The question is which of 10 cadmium-doped crystals reaches a change in volume per atom of 1.97 % to within 0.08 %. Candidates are calculated one after another with MACE-MPA-0 in MACE.

Earlier calculations give the following values of distance to the site's neighbours for the candidates.

```
candidate   crystal structure                                                               defect  mean distance to neighbours (Å)
Al                        hcp                                           Cd-doped, cell of 48 atoms                            2.923
Y3SnC                   Pm-3m                                           Cd-doped, cell of 40 atoms                            3.436
InPt3              Cu3Au type                                           Cd-doped, cell of 32 atoms                            2.874
AlPt2                    Pnma                                           Cd-doped, cell of 24 atoms                            2.793
Mg2InAgTe4              I-42m                                           Cd-doped, cell of 40 atoms                            2.870
InAs                     R-3m  Cd-doped, +0.8% biaxial strain in the (111) plane, cell of 32 atoms                            2.857
Cu2ZnSnS4                 I-4    Cd-doped, +2% biaxial strain in the (001) plane, cell of 32 atoms                            2.538
AlGa3In4N8                 Pm                                           Cd-doped, cell of 32 atoms                            2.237
NbAlWC                 P6_3mc                                           Cd-doped, cell of 32 atoms                            2.980
AlInAs2                  Ima2                                           Cd-doped, cell of 32 atoms                            2.653
```

The choice is guided by earlier results for cadmium-doped crystals: in most of them, a larger distance to the site's neighbours is accompanied by a smaller change in volume per atom.

The search starts with Cd-doped InAs, which gives -0.07 %. Too low. Moving to a smaller distance to the site's neighbours, the search takes Cd-doped AlGa3In4N8, whose distance to the site's neighbours is 2.237 Å, and obtains 2.78 %. Estimate (straight line through the last two results): distance to the site's neighbours about 2.413 Å. Nearest remaining: Cd-doped Cu2ZnSnS4 (2.538 Å). Result: 1.93 %. This crystal is therefore the one sought, and no further candidates are examined.